### Screening crystals that contain indium for a target estimated Vickers hardness

The target is an estimated Vickers hardness of 5.19 GPa, within 0.20 GPa. There are 13 crystals that contain indium to choose from. Each is calculated in turn with PET-MAD-S 1.6 in UPET.

Earlier calculations give the bulk modulus of each candidate. The table lists these values.

| candidate | structure | bulk modulus (GPa) |
|---|---|---|
| Al2InAs2P | I-4m2 | 66.81 |
| Ga2InAsP2 | Imm2 | 68.81 |
| AlIn5As2P4 | P3m1 | 58.76 |
| Ga2InAs3 | P3m1 | 59.21 |
| Al5InSbAs3P2 | P1 | 65.77 |
| AlInBP3 | Cm | 91.79 |
| GaIn4As2N3 | R3m | 89.49 |
| In6Sb3As2P | Cm | 49.71 |
| GaInAsP | P3m1 | 64.50 |
| InSb | wurtzite | 43.68 |
| AlGaIn4Sb6 | P3m1 | 44.94 |
| InBSbAs | Pm | 69.62 |
| Al5GaIn2As5N3 | Pm | 89.58 |

For crystals that contain indium, earlier results link the bulk modulus and the estimated Vickers hardness. A higher bulk modulus mostly means a higher estimated Vickers hardness. The choice of candidates follows this rule.

We start with AlInBP3, which gives 8.55 GPa.

Too high. A crystal with a lower bulk modulus is next. AlIn5As2P4 has 58.76 GPa and gives 4.41 GPa.

A straight line through the last two results puts the target at a bulk modulus of about 64.98 GPa. Of the candidates left, GaInAsP comes nearest, with 64.50 GPa. It gives 5.14 GPa.

This crystal is the one we looked for. The search ends here.